Searching crystals of the WC type for a target minimum optical phonon frequency

Candidates: 8 crystals of the WC type. Wanted: a minimum optical phonon frequency of 327.18 cm⁻¹, tolerance 10.00 cm⁻¹. The minimum optical phonon frequency is computed candidate by candidate with PET-OMat-S in UPET.

Earlier calculations give the bulk modulus for every candidate. These values are listed here.

```
candidate,bulk modulus (GPa)
NiAg,129
ZrHf,97
NiPd,179
WGe,206
NbN,316
TaCu,161
TaC,274
CoAg,125
```

Known trend for crystals of the WC type: bulk modulus and minimum optical phonon frequency mostly rise together. The choice of candidates follows this. Candidate 1 is NbN. The calculated minimum optical phonon frequency is 520.39 cm⁻¹. The value is too high, so the search moves to a lower bulk modulus. WGe has 206 GPa, and its result is 182.48 cm⁻¹. The two latest results on a straight line point to a bulk modulus near 253 GPa. Of the remaining crystals, TaC is closest, with 274 GPa. It gives 413.71 cm⁻¹. No crystal found. Expected bulk modulus: between 206 GPa and 274 GPa, going by the results and the rule used to guide the search. No candidate left to try lies in that interval. Best result was TaC, with 413.71 cm⁻¹.